## Adjusting pressure to reach a target effective electron mass in SiH9C3Cl (P2_1/m)

Calculations at the r2SCAN+D3(BJ) level in the unnamed code are used here to find at which pressure the effective electron mass of SiH9C3Cl (P2_1/m) equals 1.115 mₑ, within 0.010 mₑ. For now, the runs are limited to the settings 0, 2, 4 and 8 GPa.

A first run at 0 GPa comes out at 0.537 mₑ.

Too low at the extreme setting means the remaining settings are all on one side. The next run uses 4 GPa and returns 1.112 mₑ. Being within the tolerance, this result concludes the search.